Finding the thickness of a film with (11-20) faces that sets the ionisation energy of MgO (P6_3/mmc)

At which thickness of a film with (11-20) faces does the ionisation energy of MgO (P6_3/mmc) reach 5.723 eV, within 0.010 eV? We answer this with LDA calculations in SIESTA 5.4.2. The structures were relaxed beforehand with PBE. The search is limited to 3.5, 5.3, 7 and 8.8 Å. Runs at other settings are not possible.

Starting at 7 Å yields 5.508 eV. The result is below the target. A single run cannot tell the direction, so the next one is at 8.8 Å. It gives 5.468 eV. This step moved away from the target. A run at 5.3 Å, on the opposite side, gives 5.531 eV. The value moved toward the target but stopped short. At 3.5 Å, further on, it is 5.724 eV. The result meets the tolerance. We stop here.